In this example we ask which of 9 elemental crystals has a product of resistivity and mean free path of 9.67 ×10⁻¹⁶ Ω m², within 0.20 ×10⁻¹⁶ Ω m². The product of resistivity and mean free path is calculated for one candidate at a time, using PBE+rVV10L in VASP. The following table gives the volume per atom for every candidate. These values were obtained in earlier calculations.

```
candidate  volume per atom (Å³)
Ag (hcp)                 17.462
Mg (hcp)                 22.754
Mo (bcc)                 15.662
Ru (hcp)                 13.555
Re (hcp)                 14.864
Y (hcp)                  32.336
Os (hcp)                 14.198
Nb (bcc)                 18.201
W (bcc)                  16.053
```

For elemental crystals, earlier results suggest a simple rule: where the volume per atom is larger, the product of resistivity and mean free path is mostly larger as well. We let this rule guide the search.

To begin with, we calculate Os and find a product of resistivity and mean free path of 5.59 ×10⁻¹⁶ Ω m².

This is too low, so we next choose a crystal with a larger volume per atom: Mg, whose volume per atom is 22.754 Å³. It gives 9.59 ×10⁻¹⁶ Ω m².

With this result we have found the crystal we were looking for, and no further candidates need to be examined.